Our target is a volume per atom of 12.400 Å³ for LiBiO3 (R-3c), with a tolerance of 0.060 Å³. The quantity to vary is the pressure. Calculations are done with SevenNet-l3i5 in SevenNet. Only the settings 0, 2.5, 5 and 7.5 GPa are available for the calculations.

At 0 GPa, the calculation gives 12.575 Å³.

We have a value that is too high. It is known that pressure lowers the volume per atom. That points the search toward 5 GPa. With 5 GPa we obtain 11.975 Å³.

A straight line through the last two runs reaches the target at about 1.5 GPa. The nearest available setting is 2.5 GPa. It gives 12.260 Å³.

We cannot hit 12.400 Å³ with any available setting. The two neighbours 0 GPa and 2.5 GPa bracket it, but both fall outside the tolerance. The closer one is 2.5 GPa, which gives 12.260 Å³. By linear interpolation, the target corresponds to about 1.4 GPa.